**CdTe (zinc blende): share of Cd replaced by Mg required for a given density**

Target: a density of 3.8 g/cm³ within 0.1 g/cm³ for CdTe (zinc blende). Variable: share of Cd replaced by Mg. Calculations: PBEsol, VASP 6.6.1. Given: calculations can be carried out at 0, 25, 50, 75 and 100 % and at no intermediate or further setting.

The first run is at 0 % and gives 5.8 g/cm³. Since the first run already sat at an end of the range and came out too high, every remaining candidate lies on one side of it. Next: 25 %. Result: 5.3 g/cm³. The last two runs, joined by a straight line, put the target near 100 %. Run at 100 %, the closest available: 3.8 g/cm³. This is within the tolerance, and the search ends.